Calculations with G0W0@PBE in ABINIT are used to determine the shear strain between [1-100] and [11-20] at which Al2InAsP2 (P3m1) has a band gap of 1.128 eV, within 0.010 eV. The crystal structures were relaxed beforehand with PBE. Because the runs were restricted to 0, +1.12, +2.25 and +3.38 %, intermediate settings are not considered here.

A first calculation is made at 0 % and gives 1.193 eV. Because the opening run at the extreme end of the range already produced a value above the target, the search could move in one direction only. At +1.12 % the result was 1.124 eV. Since the target of 1.128 eV is met within the tolerance, the search stops here.